### Thickness of a film with (10-11) faces as a route to a target density of states near the Fermi level in CaSi2 (R-3m)

The question here is the thickness of a film with (10-11) faces at which CaSi2 (R-3m) attains a density of states near the Fermi level of 0.413 states/eV per atom, within 0.009 states/eV per atom, and it is answered by calculations with PBEsol in VASP. Runs could be performed at 9.7, 12.9, 16.1 and 19.4 Å and at no other settings.

The first run, at 16.1 Å, gives 0.349 states/eV per atom. Too low as it stands, the result leaves the direction open, so the next run is placed at 12.9 Å. It gives 0.414 states/eV per atom. Since this is within the tolerance of the target value, the search was complete after two runs.